Finding the share of Ge replaced by Si that gives Ge2N2O (Cmc2_1) the wanted volume per atom

The goal is a volume per atom of 13.65 Å³ for Ge2N2O (Cmc2_1), within 0.10 Å³. We vary the share of Ge replaced by Si and calculate each setting with MACE-MPA-0 in MACE. The workflow accepts only 0, 25, 50, 75 and 100 % as settings, so the answer has to come from this list.

The first run, at 75 %, gives 12.67 Å³. This is too low, and one run does not show which way to go, so we try 50 % next. It gives 13.23 Å³.

A straight line through the last two points meets the target at roughly 31 %. At 25 %, the nearest setting, we get 13.71 Å³. This lies within the tolerance, so the search stops here after three runs.